Screening crystals that contain potassium by mean nearest-neighbour distance

Goal of this workflow: among 9 crystals that contain potassium, find one whose mean nearest-neighbour distance is within 0.0600 Å of 3.0351 Å. The candidates are calculated one at a time in SevenNet at the SevenNet-l3i5 level. The following table gives the mean atomic mass of each candidate, known before the search starts.

\begin{tabular}{lr}
\hline
candidate & mean atomic mass (u) \\
\hline
KN3 (R-3m) & 20.3 \\
KInO2 (R-3m) & 46.5 \\
KAgMo2C2 (P-6m2) & 60.5 \\
KNaCo4Se4 (C2/m) & 61.4 \\
KCaZrNbO6 (F-43m) & 35.9 \\
KNa2Te3 (P-62m) & 78.0 \\
KLiH2O2 (Amm2) & 13.3 \\
KNbO3 (P4mm) & 36.0 \\
KMgH3 (cubic perovskite) & 13.3 \\
\hline
\end{tabular}

In earlier results for crystals that contain potassium, the mean nearest-neighbour distance was mostly larger where the mean atomic mass was higher. We use that to pick the next candidate.

1. The first candidate is KMgH3, and its mean nearest-neighbour distance comes out at 2.1789 Å.
2. Below target. Going to a higher mean atomic mass, we calculate KInO2 (46.5 u) and get 2.2939 Å.
3. Too low, so we pick a candidate with a higher mean atomic mass. KNa2Te3 has 78.0 u and gives 3.2023 Å.
4. That is too high, so we move to a crystal with a lower mean atomic mass: KNaCo4Se4, at 61.4 u. It gives 2.5258 Å.

The search ends here without a match. Based on the results so far and the rule that guided the search, the wanted crystal should have a mean atomic mass between 61.4 u and 78.0 u, but none of the untried candidates falls in that range. The closest result came from KNa2Te3, at 3.2023 Å.